### Screening crystals of the CdI2 type by Fermi velocity

Question: which of 16 crystals of the CdI2 type reaches a Fermi velocity of 1.46 ×10⁵ m/s, within 0.20 ×10⁵ m/s? I answer it one calculation at a time, with PBE+D3(BJ) in VASP 6.6.1.

I start from the volumes per atom calculated earlier for each candidate.

| candidate | volume per atom (Å³) |
|---|---|
| ZnSe2 | 19.592 |
| NaS2 | 18.657 |
| MoSe2 | 19.529 |
| IrTe2 | 23.695 |
| VO2 | 10.795 |
| HfTe2 | 28.551 |
| PdS2 | 16.513 |
| RhTe2 | 23.238 |
| ZrTe2 | 28.359 |
| CrBr2 | 24.700 |
| RhSe2 | 18.813 |
| TiTe2 | 25.124 |
| RuSe2 | 18.804 |
| RuS2 | 16.123 |
| TaTe2 | 25.571 |
| TiSe2 | 20.503 |

Among crystals of the CdI2 type, a larger volume per atom has mostly gone with a higher Fermi velocity in earlier results. This guides my choice. I start with TiSe2. Its Fermi velocity comes out at 4.20 ×10⁵ m/s. That is above the target. Next is VO2, with a smaller volume per atom of 10.795 Å³. Result: 1.39 ×10⁵ m/s. This crystal fits, which ends the search.